**Finding the share of Ta replaced by Nb at which TaSi2 (P6_222) reaches a target lattice parameter c**

Goal: find the share of Ta replaced by Nb that gives TaSi2 (P6_222) a lattice parameter c of 6.5949 Å, to within 0.0006 Å. Method: PBE in VASP. Only 0, 33.3, 66.7 and 100 % can be used as settings.

Starting at 66.7 % gives 6.6029 Å. The value is too high. We do not yet know the direction, so we try 33.3 %. This gives 6.5991 Å.

Right direction, too short a step. Next run: 0 %. Result: 6.5949 Å. Close enough. The search stops after three runs.